Locating a required maximum atomic spin moment among crystals of three elements

From a set of 9 crystals of three elements, a crystal with a maximum atomic spin moment of 1.18 μB, within 0.10 μB, is to be found. For this, PBEsol calculations in ABINIT are carried out on one candidate after another. Structural relaxation had been performed separately, with PBE, before the values reported here were computed. The density of states near the Fermi level of each candidate is known from earlier calculations and is listed below.

| candidate | structure | DOS within 0.2 eV of the Fermi level (states/eV per atom) |
|---|---|---|
| TiVP2 | Imm2 | 0.9 |
| CoBC | P-6m2 | 1.0 |
| TiFeP | half-Heusler | 1.6 |
| NbCo6Mo | P-6m2 | 1.0 |
| TiFeSn | half-Heusler | 1.1 |
| CrCoGe2 | P2_1 | 0.8 |
| TiFeSb | half-Heusler | 1.8 |
| MnFeSn4 | I422 | 0.6 |
| MnRuSn4 | I422 | 0.5 |

Among crystals of three elements, earlier results indicate that a higher density of states near the Fermi level mostly goes with a smaller maximum atomic spin moment. The search uses this as a guide.

The first candidate is MnFeSn4, with a calculated maximum atomic spin moment of 2.46 μB.

As the value is too high, a candidate with a higher density of states near the Fermi level is selected, namely TiFeSn, with 1.1 states/eV per atom. Its result is 1.50 μB.

To bring the result down, a candidate with a higher density of states near the Fermi level is needed. The next calculation is for TiFeP, with a density of states near the Fermi level of 1.6 states/eV per atom, and gives 0.00 μB.

The search was closed after three runs. The range in which the sought density of states near the Fermi level should lie, 1.1 states/eV per atom to 1.6 states/eV per atom, was inferred from the accumulated results and the guiding rule. No untried candidate falls within it. The closest result was 1.50 μB, obtained for TiFeSn.